Using HSE06@PBE in GPAW 26.7.0, the ionisation energy is calculated for candidates from a set of 9 films with (010) faces that contain phosphorus, one after another, until one reaches 5.351 eV within 0.020 eV. The crystal structures were relaxed beforehand with a different method, PBEsol. From earlier calculations, the band gap is known for every candidate. The values are shown below.

| candidate | crystal structure | film | band gap (eV) |
|---|---|---|---|
| GaIn2P3(010) | Imm2 | 12.1 Å | 1.872 |
| GaIn3As2P2(010) | Cm | 4.2 Å | 2.277 |
| Ga3AsP2(010) | Imm2 | 5.8 Å | 0.740 |
| Ga4SbAsP2(010) | Cm | 8.0 Å | 1.565 |
| Al2GaP2N(010) | – | 12 Å, N at the surface | 1.498 |
| Ga3As2P(010) | Imm2 | 11.8 Å | 1.575 |
| GaInAsP(010) | Pm | 10.2 Å | 1.567 |
| Al5InAs3P3(010) | Cm | 12.0 Å | 1.714 |
| B4PN3(010) | Cm | 6.8 Å | 3.180 |

The choice is guided by earlier results for films with (010) faces that contain phosphorus, in which a larger band gap was mostly accompanied by a higher ionisation energy.

The search begins with GaIn2P3(010), and the calculation gives 5.477 eV.

The value exceeds the target. The next choice is Ga3As2P(010), which has a smaller band gap of 1.575 eV, and the calculation gives 5.367 eV.

This is close enough to the target of 5.351 eV, and the search among the crystals ends here.